**Screening crystals of space group I-42d for a target band gap**

This search looks among 15 crystals of space group I-42d for a band gap of 3.67 eV within 0.20 eV. Candidates are taken one by one, and each is calculated with LDA in Quantum ESPRESSO 7.5. Before these calculations, all structures were relaxed with a different method, PBEsol. The following table lists the candidates together with their known mean atomic mass.

```
candidate  mean atomic mass (u)
LiAlTe2                    72.3
GaCuSe2                    72.8
MgZnO2                     30.4
ScInN2                     46.9
HfSi2N4                    41.5
MgCdS2                     50.2
GeO2                       34.9
LiBO2                      12.4
LiInTe2                    94.2
InBN2                      38.4
SiO2                       20.0
MgCdSe2                    73.7
ZnSnP2                     61.5
Mg2GeO4                    26.5
MgGeAs2                    61.7
```

For crystals of space group I-42d, earlier results suggest that the band gap is mostly smaller where the mean atomic mass is higher. We use this as a guide.

The first candidate is ScInN2, and its band gap comes out as 1.89 eV.

The result lies below the target, so we pick SiO2, whose mean atomic mass of 20.0 u is lower. Its result is 5.61 eV.

From a straight line through the two most recent results, the target corresponds to a mean atomic mass of about 34.0 u. The closest remaining crystal is GeO2 (34.9 u), with a result of 3.67 eV.

With this result inside the tolerance, the search stops here, after three runs.